## Selection by minimum direct gap among crystals of three elements

The minimum direct gap of 11 crystals of three elements is calculated one candidate at a time, with r2SCAN+rVV10 in VASP, until one comes within 0.08 eV of 0.44 eV. Structural relaxation preceded these calculations and was performed with r2SCAN. For each candidate, the mean atomic mass is known in advance. The values are:

```
candidate          mean atomic mass (u)
K3LiO2 (Pn-3m)                     26.0
SbNO (Cc)                          50.6
K5Sr2Bi3 (I4/mmm)                  99.8
Sc4InN5 (Immm)                     36.5
Mg5SeS4 (C2/m)                     32.9
Ca2SiO4 (Pnma)                     24.6
GeSn3O8 (Pmmm)                     46.4
TiZnN2 (P3m1)                      35.3
CaZrN2 (R-3m)                      39.8
ZrPbN2 (R-3m)                      81.6
CaInBr3 (Pnma)                     78.9
```

Earlier results for crystals of three elements show that a higher mean atomic mass mostly goes with a smaller minimum direct gap. This tendency guided the choice of candidates. CaZrN2 is calculated first and gives 1.46 eV. Since the result is too high, SbNO is chosen next for its higher mean atomic mass of 50.6 u. Its calculated value is 2.09 eV. SbNO does not follow the rule of thumb, as its result lies further from the target. Factors other than the mean atomic mass thus contribute. The search proceeds. To lower the result, a candidate with a higher mean atomic mass is selected: ZrPbN2 (81.6 u), giving 1.31 eV. The value exceeds the target. The next candidate therefore has a higher mean atomic mass: K5Sr2Bi3, at 99.8 u, which gives 0.39 eV. This crystal is therefore the one sought.